Which of 13 crystals of space group P6/mmm that contain silicon has a density of 5.0 g/cm³, within 0.1 g/cm³? We calculated the density with PBE in the unnamed code, one candidate at a time. For each candidate, the table gives the known mean atomic mass.

| candidate | mean atomic mass (u) |
|---|---|
| Si8N | 26.5 |
| Si4N | 25.3 |
| TaSiO4 | 45.5 |
| K2SiB2 | 25.6 |
| Zr4Si3 | 64.2 |
| SiC2 | 17.4 |
| ScSi8 | 30.0 |
| Si4P | 28.7 |
| Si4C | 24.9 |
| Si4S | 28.9 |
| Ti2SiSe2 | 56.4 |
| Si3Cl2 | 31.0 |
| Si5F | 26.6 |

The choice of candidates followed a trend from earlier results for crystals of space group P6/mmm that contain silicon. In these, the mean atomic mass and the density mostly rise together. We began with Si8N, which gives 2.6 g/cm³. The result falls short of the target. Ti2SiSe2, with its higher mean atomic mass of 56.4 u, gives 3.4 g/cm³. To raise the result, we chose Zr4Si3, whose mean atomic mass is higher (64.2 u). This gives 5.0 g/cm³. This crystal meets the target of 5.0 g/cm³, and the search ends.